# Setting the density of GaAlSb2 (P3m1) by varying the biaxial strain in the (10-10) plane

The task is to find the biaxial strain in the (10-10) plane at which GaAlSb2 (P3m1) has a density of 4.97 g/cm³, to within 0.01 g/cm³. Each run uses PET-OMAD-S in UPET 0.3.1. Runs can only be done at -1.5, -1, -0.5 and 0 %. Nothing in between is available.

We start at 0 % and obtain 4.90 g/cm³. We know that stretching a crystal usually lowers its density. With the value so far too low, the next setting to try is -0.5 %. It gives 4.93 g/cm³. A straight line through the two latest runs crosses the target at about -1.17 %. The run at -1 %, nearest to this, gives 4.97 g/cm³. This meets the tolerance, which ends the search after three runs.